## Screening crystals of space group P-6m2 by longitudinal speed of sound

Which of 11 crystals of space group P-6m2 has a longitudinal speed of sound of 3.9 km/s, within 0.2 km/s? The longitudinal speed of sound is calculated with PET-OMat-S in UPET 0.3.1, one candidate at a time.

For each candidate, the volume per atom was obtained in earlier calculations. The values are collected here.

| candidate | volume per atom (Å³) |
|---|---|
| AlMoC2 | 11.645 |
| MnFe4CoPt2 | 12.760 |
| NiRu2Mo | 13.654 |
| Mn6InSn | 14.088 |
| Cd3Ge3B2C2 | 15.952 |
| Nb4BP2N | 13.989 |
| NbCrN2 | 9.733 |
| LiY2ZnIn2 | 23.333 |
| Co6NiPt | 11.510 |
| NbCo6Mo | 11.756 |
| CrMo3N4 | 9.614 |

Among crystals of space group P-6m2, earlier results show that a larger volume per atom mostly goes with a lower longitudinal speed of sound. We use this to choose the next candidate. First, AlMoC2 is calculated, giving 7.7 km/s. The result is too high, so the search moves to a larger volume per atom. For LiY2ZnIn2, with 23.333 Å³, the value is 4.0 km/s. Since the result lies within the tolerance, the search is over and this crystal is the one sought.